## Finding the strain along [010] under uniaxial stress that gives Sc5InN6 (P2/m) a chosen transverse strain

The transverse strain of Sc5InN6 (P2/m) is to reach 0.184 % within 0.040 %. The strain along [010] under uniaxial stress needed is found by calculations with PBE in the unnamed plane-wave code. The available settings are limited to -2, -1, +1 and +2 %.

At −2 %: 0.413 %.

The value so far is too high. Since a crystal that is stretched in one direction usually shrinks across it, the next setting is −1 %, which gives 0.204 %. The search is complete after two runs, as this result lies within tolerance.